## Ionisation energy across films with (0001) faces that contain oxygen: progress toward a match

The question for this part of the work was which of 14 films with (0001) faces that contain oxygen reaches an ionisation energy of 6.3 eV, within 0.2 eV. We answered it with r2SCAN calculations in VASP, one candidate after another. The geometries entering these calculations come from an earlier relaxation with PBEsol. For each of the candidates, the band gap is available from previous calculations, as shown below.

| candidate | crystal structure | film | band gap (eV) |
|---|---|---|---|
| Al5InO9(0001) | – | 13 Å, In at the surface | 2.46 |
| Sc2O3(0001) | R-3c | 9.4 Å | 4.65 |
| Bi2O3(0001) | R-3c | 9.2 Å | 2.37 |
| CO2(0001) | P3_121 | 7.7 Å | 6.01 |
| Lu2O3(0001) | P-3m1 | 5.6 Å | 4.43 |
| SiO2(0001) | P3_221 | 5.5 Å | 4.12 |
| Rh2O3(0001) | R-3c | 4.6 Å | 0.25 |
| Al3InO6(0001) | – | 9 Å, In at the surface | 2.52 |
| TiZnO3(0001) | R-3 | 4.6 Å | 3.22 |
| In2O3(0001) | R-3c | 4.9 Å | 1.72 |
| GeO2(0001) | P3_221 | 5.7 Å | 2.60 |
| MgGeO3(0001) | R-3 | 9.2 Å | 4.55 |
| Y2O3(0001) | P-3m1 | 5.8 Å | 4.59 |
| Al2O3(0001) | R-3c | 4.3 Å | 4.06 |

Earlier results for films with (0001) faces that contain oxygen show that those with a larger band gap mostly also have a higher ionisation energy, and this was used to guide the choice of candidates. Our starting point was CO2(0001), for which the calculation gave 9.7 eV. Since the value lay above the target, the next candidate was TiZnO3(0001), which has a smaller band gap of 3.22 eV, and its calculation returned 6.3 eV. That matches the target of 6.3 eV, and the search was complete.